Target: a band gap of 0.513 eV ± 0.040 eV, sought among 12 crystals of space group P-1 that contain sulfur. Each candidate is a separate r2SCAN+D3(BJ) calculation in VASP.

Earlier calculations give the following values of volume per atom for the candidates:

| candidate | volume per atom (Å³) |
|---|---|
| Sn3Se4S2 | 25.246 |
| NbS3 | 18.989 |
| MnS2 | 15.975 |
| Hf4TiSnS12 | 21.907 |
| Ge3Se2S4 | 20.744 |
| Sn2SeS3 | 23.873 |
| Hf2TeSeS2 | 25.462 |
| H2C6S2I2O | 16.719 |
| ZrHfS4 | 22.435 |
| Hg4Se3S | 26.776 |
| Hf3Se2S4 | 23.292 |
| BiSbS4 | 23.896 |

The choice was guided by earlier results for crystals of space group P-1 that contain sulfur: where the volume per atom is larger, the band gap is mostly larger as well.

Hf3Se2S4 is calculated first and gives 1.149 eV.

Too high. Moving to a smaller volume per atom, the search takes NbS3, at 18.989 Å³, which returns 0.490 eV.

Target reached: NbS3 gives 0.490 eV, after two runs in total.